To determine the biaxial strain in the (100) plane at which ZrSnSe4 (P2/m) attains a volume per atom of 24.479 Å³, within 0.070 Å³, a series of PBE+D3(BJ) calculations was carried out in VASP. Only the settings -3, -1.5, 0, +1.5 and +3 % can be examined, as the runs are restricted to these values.

The first calculation, at 0 %, gives 25.194 Å³. It is known that stretching a crystal usually gives it more volume. As the result so far was too high, the search continued with −3 %, yielding 24.498 Å³. This lies within the tolerance, and the search ended there.